Calculations with PBE+D3(BJ) in VASP 6.6.1 were made one candidate at a time to find which of 10 crystals of three elements had a minimum direct gap of 3.04 eV, with a tolerance of 0.20 eV. The crystal structures had been relaxed beforehand with PBE.

Before the search, the mean atomic mass of every candidate was available. These values are listed in the table that follows.

<table>
<tr><th>candidate</th><th>structure</th><th>mean atomic mass (u)</th></tr>
<tr><td>GeSn5N8</td><td>Pm</td><td>55.6</td></tr>
<tr><td>Si5SnC6</td><td>P31m</td><td>27.6</td></tr>
<tr><td>Ga2HgS4</td><td>I-4</td><td>66.9</td></tr>
<tr><td>Rb5LiS6</td><td>Amm2</td><td>52.2</td></tr>
<tr><td>Na2ClF</td><td>P4/mmm</td><td>25.1</td></tr>
<tr><td>Sr2ClF3</td><td>R3m</td><td>44.6</td></tr>
<tr><td>InCuO2</td><td>R-3m</td><td>52.6</td></tr>
<tr><td>LaAlO3</td><td>R-3c</td><td>42.8</td></tr>
<tr><td>LiAgF2</td><td>R-3m</td><td>38.2</td></tr>
<tr><td>MgZn2O3</td><td>P6_3mc</td><td>33.8</td></tr>
</table>

Earlier results for crystals of three elements had shown that those with a higher mean atomic mass mostly had a smaller minimum direct gap, and this guided the choice. Starting with InCuO2, the calculation gave 0.64 eV. The result fell short of the target, and a candidate with a lower mean atomic mass was chosen, LiAgF2 at 38.2 u. This gave 3.04 eV. This crystal matched the target, and the search was complete after two runs.